### Selecting one of the crystals of three elements by its minimum direct gap

Among 10 crystals of three elements, I searched for one whose minimum direct gap equals 1.67 eV to within 0.10 eV, using rSCAN calculations in GPAW 26.7.0, one candidate at a time. Prior to these calculations, the crystal structures were relaxed with PBEsol.

The table below gives the known mean atomic mass for every candidate.

<table>
<tr><th>candidate</th><th>mean atomic mass (u)</th></tr>
<tr><td>Zn3CdS4 (Pm)</td><td>54.6</td></tr>
<tr><td>LaTaO4 (I-4m2)</td><td>64.0</td></tr>
<tr><td>Al2CoO4 (spinel)</td><td>25.3</td></tr>
<tr><td>KSnSb (P6_3mc)</td><td>93.2</td></tr>
<tr><td>MgCdTe2 (I-42d)</td><td>98.0</td></tr>
<tr><td>YTaO4 (P-4m2)</td><td>55.6</td></tr>
<tr><td>Zn4Te3S (P-43m)</td><td>84.5</td></tr>
<tr><td>In4As3P (P-43m)</td><td>89.4</td></tr>
<tr><td>Bi3AsS3 (R3m)</td><td>114.0</td></tr>
<tr><td>ZrHf3O8 (P-42m)</td><td>62.9</td></tr>
</table>

Among crystals of three elements, a higher mean atomic mass has mostly gone with a smaller minimum direct gap in earlier results, and I chose candidates accordingly. The minimum direct gap of MgCdTe2, the first candidate, is 2.13 eV. The value is above the target. Moving to a higher mean atomic mass, I calculated Bi3AsS3, whose mean atomic mass is 114.0 u, and found 1.67 eV. The search therefore ends here, with this crystal as the one sought.